This page tracks a search for the strain along [001] under uniaxial stress that brings the volume per atom of SiGe5N8 (Pm) to 12.22 Å³ within 0.01 Å³, with each run done in MACE at the MACE-MPA-0 level. Because runs can only be done at -2, -1, 0, +1 and +2 %, the question has to be settled at one of these settings.

The first run, at 0 %, gives 12.30 Å³.

Our current value is too high. Physics points the way here: stretching a crystal usually gives it more volume. Following that, we moved to -2 % and obtained 12.22 Å³. The result is within the tolerance, which completes the search after two runs.